## Setting the mean nearest-neighbour distance of CsRbCd2F6 (Fm-3m) by adjustment of strain along [111] under uniaxial stress

Calculations with PW91 in SIESTA 5.4.2 are used to find the strain along [111] under uniaxial stress that brings the mean nearest-neighbour distance of CsRbCd2F6 (Fm-3m) to 2.4481 Å within 0.0002 Å. Calculations are available only at the following settings: -2, -1, 0, +1 and +2 %.

An initial run is made at 0 % and gives 2.4476 Å.

With the result too low, the next setting is chosen on the side indicated by physics: stretching a crystal usually moves its atoms apart. The run at +1 % returns 2.4481 Å.

This satisfies the tolerance, and the search is concluded.